### Search over strain along [110] under uniaxial stress for a target uniaxial stress of Li3Sb (Fm-3m)

At which strain along [110] under uniaxial stress does the uniaxial stress of Li3Sb (Fm-3m) reach −1.012 GPa, within 0.090 GPa? PBE calculations in VASP 6.6.1 are used to find out. Runs are restricted to -1.6, -0.8, +0.8 and +1.6 %, with no intermediate settings possible.

At −0.8 %, the first calculation yields −0.474 GPa.

The current value is too high. It is known that more stretching needs more tensile stress. Accordingly, −1.6 % comes next and yields −0.969 GPa.

That matches the target of −1.012 GPa within the tolerance, and the search stops here.